Using PBEsol in the unnamed code, the maximum atomic spin moment is calculated candidate by candidate until one of the 9 films with (010) faces comes within 0.1 μB of 3.1 μB.

The table below lists the density of states near the Fermi level of each candidate, taken from earlier calculations.

| candidate | crystal structure | film | DOS within 0.2 eV of the Fermi level (states/eV per atom) |
|---|---|---|---|
| Ti3CrCN3(010) | Cm | 7.5 Å | 0.451 |
| CrCo2Pd3O6(010) | C2/m | 12.8 Å | 0.457 |
| ZrVSe4(010) | Pc | 12.6 Å | 0.421 |
| TiVO4(010) | Pc | 4.6 Å | 0.345 |
| TaCrN2(010) | Cm | 4.1 Å | 0.698 |
| Al5FeCu4(010) | C2/m | 8.0 Å | 0.533 |
| Mn3As2(010) | C2/m | 6.9 Å | 0.787 |
| Fe2Sb3P(010) | – | 13 Å, P at the surface | 0.584 |
| Fe2Co(010) | Fmmm | 6.0 Å | 0.889 |

The choice of candidates follows a pattern seen in earlier results for films with (010) faces: a higher density of states near the Fermi level mostly comes with a larger maximum atomic spin moment.

Starting with ZrVSe4(010), the calculation gives 1.4 μB. The result falls short of the target. Moving to a higher density of states near the Fermi level, the next candidate is Mn3As2(010) (0.787 states/eV per atom), which gives 3.1 μB. Here the search is complete. This is the crystal that matches 3.1 μB.